The question is which biaxial strain in the (110) plane gives Ge (diamond) a mean nearest-neighbour distance of 2.4707 Å, within a tolerance of 0.0030 Å. Each step is a calculation with PET-OMat-S, carried out in UPET. Because runs can only be performed at -1.5, 0, +1.5 and +3 %, the question comes down to choosing among these settings.

The search begins at 0 %, where the result is 2.4977 Å. It is known that stretching a crystal usually moves its atoms apart. Since the value found so far is too high, the search shifts accordingly to -1.5 %, where the result is 2.4700 Å. That is within the tolerance, so the search ends there, after two runs.